There are 13 candidates, all crystals of three elements. The goal is an elastic constant C44 of 68.1 GPa, with a tolerance of 5.0 GPa. Calculations use PET-OMat-S in UPET 0.3.1, one crystal at a time.

Known values of the volume per atom, from earlier calculations, are as follows:

| candidate | structure | volume per atom (Å³) |
|---|---|---|
| YIn4N5 | I4/mmm | 13.46 |
| GaIn4Sb5 | R3m | 35.29 |
| CrFe3O6 | R3 | 10.52 |
| Cu2IBr | R3m | 25.61 |
| LaNiSb | half-Heusler | 24.16 |
| In2Ni2Au | P3m1 | 17.43 |
| TiTa2Co9 | P4/mmm | 11.82 |
| AlCoIr2 | P3m1 | 13.53 |
| Al5RhW2 | P4/mmm | 15.13 |
| LaAuSb2 | P4/nmm | 26.46 |
| GaCuS2 | I-42d | 19.11 |
| YCrGe3 | P6_3/mmc | 18.25 |
| AlCo6Mo | P4/mmm | 11.35 |

Earlier results cover crystals of three elements. In these, the elastic constant C44 is mostly lower where the volume per atom is larger. The search uses this as a guide.

First up: AlCoIr2, with a calculated elastic constant C44 of 104.4 GPa. That is too high. The next candidate has a larger volume per atom: GaCuS2, at 19.11 Å³. It gives 48.8 GPa. Fitting a straight line to the last two points gives a volume per atom of about 17.17 Å³. In2Ni2Au, at 17.43 Å³, is the nearest match left. It yields 30.4 GPa. The result for In2Ni2Au moved away from the target. This goes against the rule of thumb. The volume per atom alone does not decide the outcome. As the result is below the target, the next candidate should have a smaller volume per atom. Al5RhW2, at 15.13 Å³, comes out at 71.6 GPa. This is the crystal sought. The search ends after four runs.